Which of the 13 crystals of space group P4/mmm has a volume per atom of 8.891 Å³, to within 0.600 Å³? The volume per atom is calculated for one candidate at a time with r2SCAN in VASP. The candidates, with their known values of mean atomic mass, are as follows.

```json
[
  {"candidate": "TiCrN2", "mean atomic mass (u)": 32},
  {"candidate": "Al4GaIr5", "mean atomic mass (u)": 114},
  {"candidate": "TaVC2", "mean atomic mass (u)": 64},
  {"candidate": "Al5PtW2", "mean atomic mass (u)": 87},
  {"candidate": "HfVO4", "mean atomic mass (u)": 49},
  {"candidate": "Sr6SiGeO2", "mean atomic mass (u)": 66},
  {"candidate": "CaCuO2", "mean atomic mass (u)": 34},
  {"candidate": "Ge2SeS", "mean atomic mass (u)": 64},
  {"candidate": "TaNbC2", "mean atomic mass (u)": 74},
  {"candidate": "ZnNi", "mean atomic mass (u)": 62},
  {"candidate": "AlInP2", "mean atomic mass (u)": 51},
  {"candidate": "ScAl2GaN4", "mean atomic mass (u)": 28},
  {"candidate": "GePb3Se4", "mean atomic mass (u)": 126}
]
```

Among crystals of space group P4/mmm, a higher mean atomic mass has mostly gone with a larger volume per atom in earlier results. The search uses this to decide which candidate to try. The first candidate is Sr6SiGeO2, with a calculated volume per atom of 25.708 Å³. As the value exceeds the target, a crystal with a lower mean atomic mass is chosen next. This is ScAl2GaN4, at 28 u, and the result is 9.471 Å³. With this result inside the tolerance, the crystal sought has been found.